The 12 candidates are crystals of three elements, and the aim is a minimum direct gap of 1.72 eV within 0.20 eV. Calculations use PBE in GPAW 26.7.0, one candidate per run. Relaxation of the structures was done earlier, with PBEsol, a different method.

Known in advance for all candidates is the mean atomic mass, given in the following table.

| candidate | mean atomic mass (u) |
|---|---|
| MgGeN2 (Pna2_1) | 31.24 |
| YTaO4 (C2/c) | 55.64 |
| K2TiO3 (Immm) | 29.01 |
| HfSn3O6 (P4/mmm) | 63.06 |
| Na5Br2Cl3 (C2/m) | 38.11 |
| Pb2SeS (P3m1) | 131.36 |
| NaBiSe2 (R3m) | 97.48 |
| Si4GeSn (Imm2) | 50.61 |
| MgSiN2 (Pna2_1) | 20.10 |
| ZrHf3Se8 (P-4m2) | 104.87 |
| HfSi3O8 (C2/m) | 32.56 |
| BeHgS2 (R3m) | 68.43 |

Among crystals of three elements, a higher mean atomic mass has mostly gone with a smaller minimum direct gap in earlier results. The choice is guided by this.

The search starts with MgGeN2, for which a minimum direct gap of 2.87 eV is obtained.

Too high. Next comes YTaO4, whose mean atomic mass is higher (55.64 u). Result: 4.15 eV.

The result for YTaO4 moved away from the target, against the rule of thumb. So the mean atomic mass is not all that counts. The search continues. Since the last value exceeds the target, a candidate with a higher mean atomic mass is chosen. ZrHf3Se8 (104.87 u) gives 0.18 eV.

A straight line through the last two results puts the target at a mean atomic mass of about 85.77 u. Of those left, NaBiSe2 comes nearest (97.48 u) and gives 1.59 eV.

This crystal is the one sought, and the search ends.